Finding a crystal with a specified transverse speed of sound among crystals of space group C2/m

This search looks for a transverse speed of sound of 3.054 km/s, within 0.200 km/s, among 12 crystals of space group C2/m. Each candidate is calculated in turn with PET-OMat-S in UPET 0.3.1.

The following table lists the mean nearest-neighbour distance of every candidate from earlier calculations.

```json
[
  {"candidate": "YSc2In2N5", "mean nearest-neighbour distance (Å)": 2.288},
  {"candidate": "HfNb2WO8", "mean nearest-neighbour distance (Å)": 2.056},
  {"candidate": "SiC", "mean nearest-neighbour distance (Å)": 1.778},
  {"candidate": "Si4Sn", "mean nearest-neighbour distance (Å)": 2.403},
  {"candidate": "In2NiAg", "mean nearest-neighbour distance (Å)": 2.685},
  {"candidate": "Na7Ag2P3", "mean nearest-neighbour distance (Å)": 2.596},
  {"candidate": "Sc5ZrN6", "mean nearest-neighbour distance (Å)": 2.255},
  {"candidate": "ZrHf2Sn3N8", "mean nearest-neighbour distance (Å)": 2.137},
  {"candidate": "Fe5Ni", "mean nearest-neighbour distance (Å)": 2.461},
  {"candidate": "Pb2SeS", "mean nearest-neighbour distance (Å)": 3.035},
  {"candidate": "TiW5N6", "mean nearest-neighbour distance (Å)": 2.059},
  {"candidate": "Pb5TeS4", "mean nearest-neighbour distance (Å)": 2.995}
]
```

Among crystals of space group C2/m, those with a larger mean nearest-neighbour distance mostly have a lower transverse speed of sound, according to earlier results. The search uses this trend.

1. The search begins with Sc5ZrN6. Its transverse speed of sound is 5.772 km/s.
2. This exceeds the target. The next candidate has a larger mean nearest-neighbour distance. We choose Pb5TeS4, with 2.995 Å, which yields 1.827 km/s.
3. The last two results define a straight line. It meets the target at a mean nearest-neighbour distance of roughly 2.765 Å. We take In2NiAg (2.685 Å), the nearest candidate left, and obtain 1.833 km/s.
4. The value lies below the target, so we move to a smaller mean nearest-neighbour distance. Si4Sn has 2.403 Å and gives 3.653 km/s.
5. A linear estimate from the last two results suggests a mean nearest-neighbour distance near 2.496 Å. The closest remaining candidate is Fe5Ni, with 2.461 Å. Its result is 2.861 km/s.

With this result inside the tolerance, the search identifies this crystal and stops.